Problem: at which strain along [0001] under uniaxial stress does the mean nearest-neighbour distance of SiGe (P-3m1) reach 2.3673 Å, within 0.0020 Å? I answer this with PET-OMat-S calculations in UPET. The settings available to me are -4.5, -3, -1.5 and 0 %, and nothing in between.

My first calculation is at -3 %, and the result is 2.3816 Å. The result is too high. I know that stretching a crystal usually moves its atoms apart, so the next setting is -4.5 %. It gives 2.3673 Å. With this I have met the target of 2.3673 Å after two runs.